Calculations with LAK, run in VASP 6.6.1, are used here to find which of 9 crystals that contain sulfur has a band gap of 0.8 eV, within a tolerance of 0.1 eV, testing one candidate at a time. These calculations start from structures that had already been relaxed, using r2SCAN rather than the method applied here.

The following table shows the mean atomic mass of each candidate, a property available before the search begins.

```
candidate,mean atomic mass (u)
Na4SeS (P4/mmm),33.8
Zn2Cd3HgS6 (Cm),71.7
NiS2 (Pa-3),40.9
AgGaS2 (I-42d),60.4
Hg3Se2S (P3m1),132.0
Ba3In2S3O3 (Imm2),71.4
Zn5PbSe3S3 (Cm),72.3
In3Te2S (P-3m1),105.3
Mg3ZnS4 (C2/m),33.3
```

For crystals that contain sulfur, earlier results suggest a useful rule: where the mean atomic mass is higher, the band gap is mostly smaller. This helps decide which candidate to try.

First in line is AgGaS2, with a result of 2.0 eV.

This is too high, so the next candidate should have a higher mean atomic mass: In3Te2S, with 105.3 u. It gives 0.0 eV.

Since the value falls short, the search moves to Zn5PbSe3S3, whose mean atomic mass of 72.3 u is lower. It gives 1.8 eV.

So the search ends without finding the crystal it was looking for. Taken together, the earlier results and the search rule narrow the mean atomic mass down to between 72.3 u and 105.3 u, a window that none of the remaining candidates enters. The nearest approach to the target of 0.8 eV was made by In3Te2S, with 0.0 eV.